# Identification of a crystal with a target elastic constant C11 among crystals that contain gallium

A crystal with an elastic constant C11 of 307.4 GPa, within 10.0 GPa, was searched for among 13 crystals that contain gallium. To this end, the elastic constant C11 was computed with VASP, using PBEsol, for one candidate at a time. Below, the formation energy known from earlier calculations is tabulated for each of the candidates.

\begin{tabular}{lr}
\hline
candidate & formation energy (eV/atom) \\
\hline
GaIn2Sb3 (P3m1) & -0.0731 \\
Ga4InP5 (I-4) & -0.3577 \\
YSc2GaN4 (R-3m) & -1.4920 \\
GaInP2 (P3m1) & -0.2609 \\
GaB2P3 (I-4m2) & -0.2386 \\
GaNi3 (Cu3Au type) & -0.3220 \\
Ga4B2Sb3As3 (P3m1) & 0.2018 \\
AlGa4InP6 (R3) & -0.3815 \\
HfGaAu2 (Heusler) & -0.4375 \\
Sc2GaInN4 (R-3m) & -1.0053 \\
Y3GaN4 (R-3m) & -1.3967 \\
MnGaCo2 (Heusler) & -0.2525 \\
TaGaNi2 (Heusler) & -0.3897 \\
\hline
\end{tabular}

For crystals that contain gallium, earlier results indicate that the elastic constant C11 is mostly lower when the formation energy is higher. This relation was applied in selecting the candidates.

Initially, YSc2GaN4 was calculated, and its elastic constant C11 was found to be 364.2 GPa.

As the value was too high, Y3GaN4 was taken next because of its higher formation energy of −1.3967 eV/atom. A value of 301.4 GPa was obtained.

With this value, the crystal sought was found, and no further candidates were examined.